# Adjustment of biaxial strain in the (0001) plane toward a set density for Ga2Ge3Te6 (R3m)

This search sought the biaxial strain in the (0001) plane giving Ga2Ge3Te6 (R3m) a density of 6.26 g/cm³, within 0.01 g/cm³. All runs used rev-vdW-DF2 with VASP. Runs were possible only at -2, -1, 0, +1 and +2 %.

A first calculation at +2 % returned 6.10 g/cm³. The value so far was too low. Since stretching a crystal usually lowers its density, the next run used +1 %, which gave 6.16 g/cm³. A straight line through the last two runs reached the target at about −0.7 %. The nearest available setting, −1 %, gave 6.25 g/cm³. This was within the tolerance, and the search for 6.26 g/cm³ ended after three runs.

For reference, each run is listed below in order of execution.

| strain (%) | density (g/cm³) |
|---|---|
| 2 | 6.10 |
| 1 | 6.16 |
| −1 | 6.25 |